**Finding a crystal with a required estimated Vickers hardness among crystals that contain antimony**

This section shows how to search a set of 9 crystals that contain antimony for an estimated Vickers hardness of 4.00 GPa, within 0.05 GPa. The estimated Vickers hardness of each candidate is calculated in turn with GFN1-xTB in tblite 0.8.0.

The table below lists the bulk modulus of each candidate, as known from earlier calculations.

```
candidate           bulk modulus (GPa)
Al2Ga4SbAs3P2 (Cm)                  63
Al4SbAsP2 (P-42m)                   61
Al5SbP4 (I-4)                       68
Ga6In2SbAsP6 (P1)                   69
Ga4SbAsP2 (I-42m)                   63
Ga7SbAs5P (R3m)                     58
Al2Ga2SbAs3 (Cm)                    60
Al2Ga2SbAsP2 (P-4)                  64
Al2Ga2SbAsP2 (C2)                   68
```

To choose among the candidates, we can draw on earlier results for crystals that contain antimony. In these, crystals with a higher bulk modulus mostly have a higher estimated Vickers hardness.

1. Our starting candidate is Ga4SbAsP2, whose estimated Vickers hardness is found to be 4.76 GPa.
2. This is too high, so we next choose a crystal with a lower bulk modulus: Ga7SbAs5P, whose bulk modulus is 58 GPa. It gives 4.03 GPa.

This crystal therefore meets the target of 4.00 GPa, and the search is complete. It took two runs.